At which strain along [0001] under uniaxial stress does the band gap of GaInBP3 (P3m1) attain 0.893 eV, within a tolerance of 0.005 eV? This question is addressed by HSE06 calculations in VASP. Structural relaxation preceded the present calculations and was carried out with PBEsol. Runs could be performed exclusively at -3, -2, -1 and 0 %, and no intermediate settings were considered.

We begin at 0 %, which gives 0.919 eV. A result that is too high at the outermost setting leaves only one direction open. The subsequent run therefore used −2 %, for which the value was 0.857 eV.

A linear estimate based on the last two runs places the target near −0.8 %. The closest available setting is −1 %, which yields 0.890 eV. This falls within the tolerance, and the search is accordingly concluded.